Find which of 10 crystals that contain titanium has a density within 0.30 g/cm³ of 6.44 g/cm³. Each candidate is calculated in turn, using MACE-MPA-0 in MACE. The candidates are listed below with their mean atomic mass, which is known beforehand.

```
candidate     structure  mean atomic mass (u)
LaTiAl2O6           R32                 33.67
TiTaAl3Co6Ni       Pmm2                 60.17
Ti3GeO8              P3                 28.69
TiNbO4             Imm2                 34.13
TiAu4              I4/m                167.15
Ti4Pt4Sn3Pb       P-43m                127.93
BaHfTi2O6        P4/mmm                 50.75
Hf3Ti3Al2Ni        Amm2                 87.97
ZrTiV2Co4Si4         Pm                 49.09
ZrHfTi2S8          Cmm2                 51.83
```

Earlier results for crystals that contain titanium show that those with a higher mean atomic mass mostly have a higher density. This guides the choice.

First, BaHfTi2O6: 6.91 g/cm³.

Since the value exceeds the target, we choose a lower mean atomic mass: ZrTiV2Co4Si4 (49.09 u), which gives 6.23 g/cm³.

That matches the target within the tolerance, and the search is complete after two runs.